We want to find the biaxial strain in the (001) plane at which Ba2TiSnO6 (Pmm2) has an in-plane stress of 1.804 GPa, to within 0.400 GPa. The calculations use MACE-MPA-0 in MACE. In this set of calculations, runs are possible at -1.5, -0.75, +0.75 and +1.5 % and nowhere in between.

The first run, at +1.5 %, gives 3.853 GPa.

The current value is too high. From physics, more stretching needs more tensile stress, so the search moves on to +0.75 %. The result is 2.009 GPa.

That meets the target, so we stop after two runs.